We want to find the share of Al replaced by In at which AlFeCo2 (Heusler) has a volume per atom of 12.563 Å³, give or take 0.090 Å³. To get there, we run r2SCAN in the unnamed code. The runs are limited to 0, 33.3, 66.7 and 100 %, with nothing in between.

First try: 0 %, which gives 11.324 Å³.

Here the first run already used the outermost setting and landed too low. With only one side left to try, we take 33.3 %, and the result is 11.917 Å³.

If you draw a straight line through the last two points, it reaches the target near 70 %. So we go to 66.7 %, the closest available, and get 12.524 Å³.

This result meets the target within the tolerance, and with three runs made, we're finished.